### Which of the crystals that contain tin has the wanted band gap?

We search 9 crystals that contain tin for a band gap of 3.527 eV, within 0.100 eV, calculating one candidate at a time with TASK in VASP. The calculations start from crystal structures that HSE06 has already relaxed. Our starting point is the mean atomic mass of each candidate, listed below.

| candidate | structure | mean atomic mass (u) |
|---|---|---|
| Si3Sn3N8 | Pm | 39.46 |
| Sn3N4 | P6_3/m | 58.88 |
| SnSiO4 | F-43m | 35.13 |
| Sr2SnO4 | Cmce | 51.14 |
| Cd2SnO4 | Pbam | 58.22 |
| SnO2 | rutile | 50.24 |
| Ti2SnPbO6 | I4mm | 51.76 |
| Zr3SnO8 | Immm | 43.36 |
| ZnAg2SnS4 | I-4 | 66.01 |

Among crystals that contain tin, a higher mean atomic mass mostly goes with a smaller band gap, according to earlier results. This guides our next pick.

1. Our first choice, Ti2SnPbO6, yields 1.992 eV.
2. That is too low, so we turn to a crystal with a lower mean atomic mass: Si3Sn3N8, with 39.46 u. It gives 2.821 eV.
3. We need a higher value, so we choose SnSiO4, with a lower mean atomic mass of 35.13 u. Its result is 5.188 eV.

The three runs do not produce a match. We expect the wanted crystal to have a mean atomic mass between 35.13 u and 39.46 u, based on the results so far and the guiding rule, yet no untried candidate falls between these values. The closest result remains 2.821 eV, for Si3Sn3N8.